The aim is to find the volume per atom at which the pressure of ScTe2 (fluorite) reaches −3.1 GPa, within 0.4 GPa. This is determined by calculations with PBE in VASP. Of all conceivable settings, runs are possible only at 28.491, 28.943, 29.547, 30.149, 30.563, 30.752, 31.355, 32.259 and 33.164 Å³.

The first run, at 30.752 Å³, gave −1.0 GPa.

It is known that a smaller volume means a higher pressure. Because the current value is too high, 32.259 Å³ was chosen next, and it yielded −3.1 GPa. The target is thus reached at 32.259 Å³, with −3.1 GPa, after two runs.